Search for a target heat capacity at 300 K among crystals of the CsCl type

Which of 8 crystals of the CsCl type has a heat capacity at 300 K of 22.77 J/(K·mol of atoms), within 0.10 J/(K·mol of atoms)? The heat capacity at 300 K is calculated for one candidate at a time with PBEsol in VASP 6.6.1.

Earlier calculations give the following mean nearest-neighbour distances for the candidates.

| candidate | mean nearest-neighbour distance (Å) |
|---|---|
| YAg | 3.10 |
| MgTl | 3.14 |
| ScIr | 2.76 |
| YTl | 3.23 |
| GaNi | 2.49 |
| HfOs | 2.79 |
| TaW | 2.78 |
| BeRh | 2.38 |

The choice is guided by earlier results for crystals of the CsCl type, in which the heat capacity at 300 K is mostly higher where the mean nearest-neighbour distance is larger.

Starting with MgTl, the result is 25.86 J/(K·mol of atoms). Too high, so the search turns to a smaller mean nearest-neighbour distance, choosing GaNi (2.49 Å), which gives 24.92 J/(K·mol of atoms). The value is too high. BeRh is calculated next, because its mean nearest-neighbour distance of 2.38 Å is smaller. The result is 21.18 J/(K·mol of atoms). No untried candidate has a mean nearest-neighbour distance between 2.38 Å and 2.49 Å, the interval in which the sought crystal is expected to lie according to the results so far and the rule guiding the search. The search therefore closed with BeRh as the closest case, at 21.18 J/(K·mol of atoms).